## Finding a wanted minimum direct gap among crystals that contain barium

One candidate at a time, HSE06@PBE runs in GPAW look for a crystal among 16 crystals that contain barium with a minimum direct gap of 4.592 eV, within 0.200 eV. All crystal structures had been relaxed with another method, PBEsol, before these runs.

Known mean atomic mass of the candidates:

| candidate | structure | mean atomic mass (u) |
|---|---|---|
| BaSn2PbO6 | Imm2 | 68 |
| Ba2ZrSnO6 | Fm-3m | 58 |
| BaCdC2O6 | R-3m | 37 |
| Ba2Nb2O7 | Cmc2_1 | 52 |
| BaGe3SnO9 | P-6c2 | 44 |
| BaSrZrSnO6 | Pmmm | 53 |
| BaSn2PbO6 | Pmm2 | 68 |
| BaLiAgGeSe4 | I-4 | 80 |
| BaLaAlO4 | I4mm | 52 |
| Ba2NbBiO6 | Pmm2 | 67 |
| Ba3SrTaNbO9 | P3m1 | 61 |
| BaCO3 | R3m | 39 |
| BaInAs | P3m1 | 109 |
| BaNa2S2 | P-3m1 | 49 |
| Ba2PtH6 | Cmce | 53 |
| BaLi2S2 | P-3m1 | 43 |

Earlier results for crystals that contain barium show that a higher mean atomic mass mostly goes with a smaller minimum direct gap, which guides the choice.

First candidate: Ba2PtH6, with a minimum direct gap of 2.465 eV. To go up, the next choice is BaCdC2O6, whose mean atomic mass of 37 u is lower. It gives 4.847 eV. The linear estimate from the last two results is a mean atomic mass of about 39 u. The closest remaining candidate is BaCO3, at 39 u: 6.618 eV. Against the rule of thumb, BaCO3 lands further from the target. The mean atomic mass alone does not decide the result, and the search continues. To come down, the next choice is Ba2Nb2O7, whose mean atomic mass of 52 u is higher. It gives 4.550 eV. This crystal is the one the search was looking for.